To see where the band gap of Mg2ZnO3 (P-3m1) comes to 3.23 eV within 0.01 eV, I varied the strain along [0001] under uniaxial stress and calculated each case with PBEsol in GPAW. I can't choose the setting freely. The runs can be done at -3, -2, -1 and 0 % and at no other values.

The first calculation was at 0 %. It came out at 3.06 eV. The value from my first run was too low, and that run had used the last setting available in that direction. That left one side only, so I tried -2 % and got 3.17 eV. The last two runs, joined by a straight line, point to about -3.1 %. I went with -3 %, the closest I could do, which gave 3.22 eV. This meets the target of 3.23 eV within the tolerance, and I ended the search after three runs.